Tuning the mean nearest-neighbour distance of HfTa2SiC2 (P-3m1) by pressure

This protocol describes a search for the pressure at which the mean nearest-neighbour distance of HfTa2SiC2 (P-3m1) equals 2.2825 Å within 0.0010 Å. All runs use r2SCAN in GPAW 26.7.0. Keep in mind that calculations are possible at 0, 2.5, 5 and 10 GPa and at no other settings.

At 0 GPa, the first calculation gives 2.2891 Å.

Known from physics: pressure usually brings the atoms closer together. With the current value too high, the search moves to 2.5 GPa and obtains 2.2823 Å. With this, the target of 2.2825 Å is met within the tolerance, and the search stops.